CsKCr4As4 (C2/m): mean nearest-neighbour distance as controlled by pressure

Using PBE in SIESTA, the pressure was adjusted from run to run to bring the mean nearest-neighbour distance of CsKCr4As4 (C2/m) to 2.623 Å, within 0.002 Å. The available settings are limited to 0, 1, 2, 3 and 4 GPa.

Run 1 is at 0 GPa and gives 2.632 Å.

The current value is too high, and pressure usually brings the atoms closer together. The search therefore continued with 1 GPa, which produced 2.622 Å.

This is within the tolerance of the target, so the search ends here.